Goal: a volume per atom of 15.443 Å³ for InNiPd2 (F-43m), within 0.030 Å³, by varying the pressure. All runs use PBE in CP2K 2026.2. Runs are possible only at 0, 2, 4 and 6 GPa.

The first run, at 0 GPa, gives 15.640 Å³.

So far the value is too high. Given that pressure lowers the volume per atom, 2 GPa is run next and produces 15.433 Å³.

This is within the tolerance, so the search ends.